# Matching a required elastic constant C12 within crystals of space group R3m

Among 9 crystals of space group R3m, one with an elastic constant C12 of 33.6 GPa, within 4.0 GPa, is sought. Calculations use PET-OMat-S in UPET 0.3.1, one candidate per run.

Candidate volumes per atom from earlier calculations are tabulated below.

| candidate | volume per atom (Å³) |
|---|---|
| Zr2Hf2CN3 | 12.1 |
| YSc2Al2N5 | 10.9 |
| ZnGeN2 | 11.9 |
| Ge2Pb5C3 | 24.1 |
| SrTiNi2Bi2 | 23.1 |
| AlIn6Sb3As4 | 31.7 |
| Si4GeC5 | 10.8 |
| Al3GaSb3As | 28.4 |
| LaCu4Pd | 16.3 |

Earlier results for crystals of space group R3m show that a larger volume per atom mostly goes with a lower elastic constant C12. This guides the choice among crystals of space group R3m. Candidate 1: YSc2Al2N5. Result: 127.1 GPa. Since the value exceeds the target, Al3GaSb3As is chosen next for its larger volume per atom of 28.4 Å³. Result: 31.2 GPa. This crystal meets the target of 33.6 GPa within tolerance. The search ends after two runs.